Of 10 crystals of space group I4/mmm that contain oxygen, one is sought whose bulk modulus comes to 57 GPa, within 3 GPa. Each candidate is calculated in turn with MACE-MPA-0+D3(BJ) in MACE 0.3.16. Each candidate's volume per atom, as found in earlier calculations, appears in the table below.

```
candidate      volume per atom (Å³)
Sr2Ca2As2O                     25.5
Ba3Sn2O7                       15.7
BaLi2Ta2O7                     12.3
Ba4ZrTiSn2O12                  14.1
LiAuO                          13.1
La2ZnO4                        13.7
YBiSbBrO4                      16.6
Ba4HfSnPb2O12                  15.3
Ba3Lu2O6                       18.0
Mg4ZnO5                         9.5
```

Among crystals of space group I4/mmm that contain oxygen, a larger volume per atom has mostly gone with a lower bulk modulus in earlier results, and the search uses this as a guide.

1. The calculation for Ba3Lu2O6 comes first and yields 93 GPa.
2. Too high, so the search moves to a larger volume per atom. The choice is Sr2Ca2As2O, with 25.5 Å³, which gives 56 GPa.

This is the crystal that was looked for, and the search stops here.